Calculations with PBEsol in VASP are used to find the thickness of a film with (001) faces that gives FeGe (P2_13) a surface energy of 1.691 J/m², with a tolerance of 0.010 J/m². Runs are available at 4.6, 6.9, 9.2 and 11.5 Å and at no intermediate or further settings.

The first run, at 11.5 Å, gives 1.733 J/m². The first run used a setting at one end of the available range, and the result was too high. Only settings on one side are therefore left, and 9.2 Å was run next. It gave 1.728 J/m². Continuing in the same direction to 6.9 Å gives 1.687 J/m², as the previous step was too short. The result is within the tolerance, which ends the search. In total, three runs were needed.